# Search among crystals that contain strontium by formation energy

Calculations with r2SCAN in VASP, done for one candidate at a time, are used to find which of 10 crystals that contain strontium has a formation energy of −3.519 eV/atom, within 0.050 eV/atom. Known values of volume per atom, from earlier calculations, are collected in the table below for all candidates.

```
candidate   structure  volume per atom (Å³)
SrZr2PbO6      P4/mmm                14.351
KSrI3          P4/mbm                48.909
SrTiO3            R3m                11.994
Sr2Pd3Pt         R-3m                20.195
Sr2ScRuO6        C2/m                12.748
Sr2HfRuO6        C2/m                12.871
SrSnO3         I4/mcm                13.318
Sr2HfSnO6        I4/m                13.450
BaSrNbPbO6       Pmmm                15.389
Sr2MnO3          C2/c                15.642
```

Earlier results for crystals that contain strontium show that those with a larger volume per atom mostly also have a higher formation energy. This guides the choice of candidates. For Sr2HfSnO6, the first candidate, the result is −3.141 eV/atom. The next candidate, SrTiO3, has a smaller volume per atom (11.994 Å³), as the last result was too high. It gives −3.497 eV/atom. That is close enough to −3.519 eV/atom, so the search stops after two runs.